This section reports on a search among 9 crystals that contain tellurium for one with an effective hole mass of 0.160 mₑ, with a tolerance of 0.010 mₑ. Each candidate is calculated in turn with GLLB-SC in GPAW 26.7.0. The structures used here were relaxed beforehand with PBEsol. The minimum direct gap of each candidate is known from earlier calculations and is listed below.

```
candidate         minimum direct gap (eV)
GeSnTeSe (R3m)                       0.39
Mg4TeSe3 (P3m1)                      3.53
Pb3Te2S (I4/mmm)                     0.72
Zn3CdTe4 (Cm)                        1.75
Zn4TeSe2S (Pmm2)                     2.04
Ge4Te3S (Pm)                         0.49
Cd6TeSeS4 (R3)                       1.80
Pb3TeSeS (I4mm)                      0.82
Zn5HgTe5S (Cm)                       1.11
```

Within crystals that contain tellurium, earlier results suggest that the effective hole mass is mostly larger where the minimum direct gap is larger. The candidates are chosen with this in mind.

1. The search started from Pb3TeSeS, for which the calculated effective hole mass is 0.171 mₑ.
2. The last result is too high, so a crystal with a smaller minimum direct gap was taken next: Pb3Te2S, with a minimum direct gap of 0.72 eV. It gave 0.155 mₑ.

As this agrees with the target of 0.160 mₑ, the crystal in question is the one sought, found after two runs.